Looking through crystals with the rock-salt structure for a given density

Out of 11 crystals with the rock-salt structure, we look for one with a density of 8.74 g/cm³, within 0.50 g/cm³, and compute the density one candidate at a time with PBE in VASP. We start with what we have, the mean atomic mass of every candidate:

```
candidate,mean atomic mass (u)
GaW,126.8
CoW,121.4
ScAl,36.0
SrTi,67.7
GaCd,91.1
TaPb,194.1
GaTl,137.1
TlH,102.7
KLi,23.0
IrBi,200.6
BeMo,52.5
```

Here the mean atomic mass helps us. For crystals with the rock-salt structure, earlier results show that a higher mean atomic mass mostly means a higher density, so we pick candidates accordingly.

We start with GaCd, and its density comes out at 6.33 g/cm³.

Too low. We move to a higher mean atomic mass and take CoW, whose mean atomic mass is 121.4 u. It gives 13.91 g/cm³.

Fitting a straight line to the last two results, we land at a mean atomic mass of roughly 100.7 u. Among those left, TlH is closest with 102.7 u, and it gives 8.95 g/cm³.

We hit the target with TlH, at 8.95 g/cm³, after three runs.